Which of 11 crystals of three elements has a transverse speed of sound of 4.1 km/s, within 0.1 km/s? I calculate the transverse speed of sound with PET-MAD-S 1.6 in UPET, one candidate at a time. From earlier calculations I already know the mean nearest-neighbour distance of every candidate:

```
candidate         structure  mean nearest-neighbour distance (Å)
ZnCd2S3               I-4m2                                 2.45
Si2GeSn                P31m                                 2.43
ZrHf5N6                P2/m                                 2.25
Al4Sb3As              P-4m2                                 2.61
Cd4TeS3                P3m1                                 2.58
TiInN2               P4/mmm                                 2.22
In4B3P7                 R3m                                 2.20
Hg6Se5S                P3m1                                 2.66
TaNb5N6                  Cm                                 2.22
Si4GePb                P3m1                                 2.41
KMgF3      cubic perovskite                                 2.15
```

To pick candidates, I rely on what earlier results show for crystals of three elements: those with a larger mean nearest-neighbour distance mostly have a lower transverse speed of sound.

I begin the search with ZrHf5N6 and obtain 3.2 km/s.

I need a higher value, so I go to a crystal with a smaller mean nearest-neighbour distance. For KMgF3, with 2.15 Å, I get 4.1 km/s.

That fits 4.1 km/s within the tolerance, and the search ends after two runs.